At which biaxial strain in the (001) plane does the mean nearest-neighbour distance of CsSrBr3 (Pnma) reach 3.2001 Å, within 0.0020 Å? Calculations with PBE in CP2K 2026.2 answer this. The available settings are limited to 0, +1, +2 and +3 %.

The first run, at +1 %, gives 3.2072 Å.

It is known that stretching a crystal usually moves its atoms apart. The value so far being too high, 0 % was chosen next and gave 3.1963 Å. Settings 0 % and +1 % are neighbours, and the target of 3.2001 Å lies between their results. Neither result falls within the tolerance. The closest is 0 %, with 3.1963 Å. A linear interpolation between the two reaches the target at about +0.3 %.